The aim was to find the strain along [001] under uniaxial stress for which Y2SiGeO7 (Cm) has a volume per atom of 13.790 Å³, to a tolerance of 0.008 Å³. Calculations were carried out with MACE-MPA-0+D3(BJ) in MACE. Runs are available at -1, 0, +1 and +2 % and at no other settings.

We began at 0 %, which yielded 13.731 Å³. The value obtained so far was too low. Since stretching a crystal usually gives it more volume, the next run used +1 %, which gave 13.771 Å³. Since the step did not go far enough, the next point was taken beyond it, at +2 %, giving 13.812 Å³. No setting met the tolerance. The target of 13.790 Å³ lies between the results for +1 % and +2 %, which are neighbouring settings, but neither result is close enough. The nearer of the two is +1 %, with 13.771 Å³, and linear interpolation between them places the target at about +1.5 %.